The question is which of 9 phosphorus-doped crystals has a substitution energy of 2.013 eV, within 0.070 eV. The substitution energy is calculated with SevenNet-l3i5 in SevenNet, one candidate at a time.

The following table gives, for each candidate, the change in volume per atom obtained in earlier calculations.

| candidate | crystal structure | defect | change in volume (%) |
|---|---|---|---|
| TaN | NiAs type | P-doped, cell of 36 atoms | 2.375 |
| Ba3In2SeO5 | P4/mmm | P-doped, cell of 44 atoms | -0.137 |
| Nb2BiSbS4 | P-3m1 | P-doped, cell of 32 atoms | 0.664 |
| Si4GeSnC4 | Cm | P-doped, cell of 30 atoms | -0.505 |
| Zn2TeS | R3m | P-doped, cell of 28 atoms | -0.273 |
| Mg3ZnO4 | P2_1/m | P-doped, cell of 32 atoms | 5.067 |
| ZrTiSeC | R3m | P-doped, cell of 28 atoms | -0.866 |
| TaNbN2 | Pmm2 | P-doped, cell of 32 atoms | 2.163 |
| Sn4TeSe2S5 | Cm | P-doped, cell of 24 atoms | -1.126 |

The choice is guided by earlier results for phosphorus-doped crystals, in which the change in volume per atom and the substitution energy mostly rise together.

First to be calculated is P-doped Nb2BiSbS4, which comes out at 0.751 eV.

Since the result lies below the target, the next candidate should have a larger change in volume per atom. The crystal P-doped TaN, with 2.375 %, gives 1.696 eV.

To bring the result up, a crystal with a larger change in volume per atom is needed, and P-doped Mg3ZnO4, with a change in volume per atom of 5.067 %, gives 5.482 eV.

After three runs, the closest result remains that of P-doped TaN, at 1.696 eV. The search rule and the values obtained so far indicate that the wanted crystal has a change in volume per atom between 2.375 % and 5.067 %, and as no untried candidate lies in that range, the search ends without a match.